Dependence of the lattice parameter a of PtIr5W6 (Pmm2) on pressure

The question is which pressure brings the lattice parameter a of PtIr5W6 (Pmm2) to 2.771 Å, within 0.001 Å. It is answered by PW91 calculations carried out with VASP. Runs are available at 0, 2.5, 5 and 10 GPa and at no intermediate or further settings.

The first run, at 10 GPa, gives 2.758 Å. It is known that pressure usually shortens the lattice parameters. With the current value too low, this points to 2.5 GPa as the next setting. The run gave 2.778 Å.

A straight line through the last two runs reaches the target at about 5.1 GPa. The nearest available setting is 5 GPa, which gives 2.771 Å. This is within the tolerance, so the search ends after three runs.